At what biaxial strain in the (001) plane does the band gap of MgMoPb2O6 (I4/m) reach 2.54 eV, to within 0.02 eV? We answer this with calculations using GLLB-SC in GPAW. The crystal structures had been relaxed with PBE before these calculations were carried out. Calculations can only be run at the following settings: -3, -2, -1 and 0 %.

A first run at 0 % yields 2.67 eV. At the extreme setting the value is too high. With no setting further out to try, the search has to continue on the opposite side, and -1 % is the next candidate. Its result is 2.60 eV. A straight line through the last two runs reaches the target at about -1.9 %. The nearest available setting is -2 %, which gives 2.50 eV. No available setting meets the target. The results for the neighbouring settings -2 % and -1 % bracket 2.54 eV, yet both lie outside the tolerance. The best we can do is -2 %, which gives 2.50 eV, and linear interpolation puts the target at roughly -1.6 %.